### A wanted mean nearest-neighbour distance for Al2GaInSb2As2 (Pm): finding the right biaxial strain in the (001) plane

Here it is shown how the biaxial strain in the (001) plane can be found at which the mean nearest-neighbour distance of Al2GaInSb2As2 (Pm) equals 2.559 Å to within 0.003 Å. Each run is a calculation with PBE in VASP 6.6.1. The choice of settings is limited, since a run can be set up only at -2.4, -1.2, 0, +1.2 and +2.4 %.

To begin with, a calculation is made at −1.2 %. It gives 2.574 Å. A value that is too high has been obtained. As stretching a crystal usually moves its atoms apart, the next run is made at −2.4 %. This run yields 2.561 Å. The difference from the target, 2.559 Å, is now within the tolerance, so the search can be ended.